This study searches for the biaxial strain in the (001) plane that brings the density of AlSb (zinc blende) to 4.355 g/cm³, to within 0.009 g/cm³, using r2SCAN calculations in VASP 6.6.1. Only the settings -3.6, -2.4, -1.2 and 0 % were available for the runs.

A first calculation at 0 % returns 4.179 g/cm³. At this point the result is too low. It is known that stretching a crystal usually lowers its density. This points the search toward -1.2 %, where the value is 4.233 g/cm³.

From the last two runs, a linear estimate puts the target at about -3.9 %. The closest setting available is -3.6 %, and there the result is 4.352 g/cm³. This is within the tolerance of the target, so the search ends here.